Tuning the transverse speed of sound of LiCl (rock salt) by share of Cl replaced by Br

Using VASP and PBEsol, a series of runs was performed on LiCl (rock salt) to locate the share of Cl replaced by Br at which its transverse speed of sound equals 3.346 km/s within 0.050 km/s. Results can be obtained at 0, 25, 50, 75 and 100 %, but not at intermediate or further settings.

The search begins at 100 %, where the result is 2.292 km/s. The value from the first run, taken at an end of the range, was too low. Since the search cannot go further in that direction, it proceeds to 75 %, where the value is 2.452 km/s. Continuing beyond the last setting to 50 % gives 2.665 km/s, as the previous step had not gone far enough. The previous step approached the target without reaching it. A run further along, at 0 %, gives 3.316 km/s. This agrees with the target of 3.346 km/s within the tolerance, and the search ends after four runs.